Finding the pressure at which TiAl2Ag (P4/mmm) reaches a target minimum optical phonon frequency

The task is to tune the pressure for TiAl2Ag (P4/mmm) until its minimum optical phonon frequency is 160 cm⁻¹, give or take 1 cm⁻¹. Each run is a PBE calculation in GPAW 26.7.0. Runs are possible only at 0, 1.5, 3, 4.5 and 6 GPa.

First run: 0 GPa. Result: 144 cm⁻¹. As the first run was made at an end of the range and fell short, there is just one direction left to explore. Trying 1.5 GPa gives 148 cm⁻¹. Draw a straight line through the last two points. It hits the target near 6.0 GPa. The next run is at 6 GPa and gives 160 cm⁻¹. Close enough. The search stops after three runs.

The table sums up the runs. The rows follow the order of calculation.

```
pressure (GPa)  min. optical phonon at Γ (cm⁻¹)
0                                           144
1.5                                         148
6                                           160
```